**Selection from films that contain nitrogen by band gap**

The question was which of 11 films that contain nitrogen has a band gap of 2.7 eV, within 0.1 eV. The band gap was calculated with r2SCAN in VASP, for one candidate at a time.

Earlier calculations have already provided the mean nearest-neighbour distance of every candidate. These values are listed here:

| candidate | crystal structure | film | mean nearest-neighbour distance (Å) |
|---|---|---|---|
| TaNO(001) | P2_1/c | 10.3 Å | 1.967 |
| Ga3In2N5(110) | – | 8 Å, In at the surface | 2.085 |
| AlGaIn4N6(010) | Cm | 5.1 Å | 1.982 |
| Sc5InN6(100) | C2/m | 14.3 Å | 2.168 |
| ZnSiN2(11-20) | P3m1 | 7.6 Å | 1.760 |
| In3As2N(100) | I-4m2 | 6.1 Å | 2.392 |
| Ti4VN5(001) | Immm | 7.4 Å | 2.014 |
| Ti2CN(010) | Cmmm | 17.0 Å | 2.096 |
| GaAlN2(010) | Cm | 6.3 Å | 1.838 |
| AlGaPN(11-20) | P3m1 | 7.0 Å | 1.978 |
| AlGa2N3(100) | Cmc2_1 | 14.2 Å | 1.886 |

For films that contain nitrogen, a larger mean nearest-neighbour distance has been found in earlier results to go mostly with a smaller band gap. The choice was guided by this.

The first calculation was done for Sc5InN6(100) and gave a band gap of 0.6 eV. Too low, so the search moved to a smaller mean nearest-neighbour distance, choosing GaAlN2(010) at 1.838 Å. It gave 2.7 eV. This crystal is therefore the one that was looked for, and the search was ended there.